Which of 15 crystals with the antifluorite structure has a maximum zone-centre phonon frequency without LO shift of 267.70 cm⁻¹, within 7.00 cm⁻¹? We calculate the maximum zone-centre phonon frequency without LO shift for one candidate at a time, with PET-OMat-S in UPET.

For guidance, the table gives the mean atomic mass of every candidate, already known.

| candidate | mean atomic mass (u) |
|---|---|
| In2Sn | 116 |
| Ga2Pt | 112 |
| Cd2Pb | 144 |
| Ta2Ni | 140 |
| Al2Pb | 87 |
| Al2W | 79 |
| In2Ge | 101 |
| In2Si | 86 |
| Al2Ni | 38 |
| Al2Mo | 50 |
| Ti2Ni | 51 |
| Pt2P | 140 |
| In2Pb | 146 |
| V2Ni | 54 |
| Hg2Pt | 199 |

The choice is guided by earlier results for crystals with the antifluorite structure: there, a higher mean atomic mass mostly means a lower maximum zone-centre phonon frequency without LO shift. Run 1, Ga2Pt: 150.72 cm⁻¹. This is too low, so next is a crystal with a lower mean atomic mass: Al2Ni, with 38 u. It gives 298.46 cm⁻¹. A linear estimate from the last two results places the target near a mean atomic mass of 53 u. The closest remaining candidate is V2Ni, at 54 u, which gives 226.04 cm⁻¹. A straight line through the last two results meets the target at a mean atomic mass of about 45 u, so we calculate Al2Mo, the nearest remaining at 50 u, and get 264.54 cm⁻¹. That matches the target of 267.70 cm⁻¹, so this crystal is the one sought. The search ends after four runs.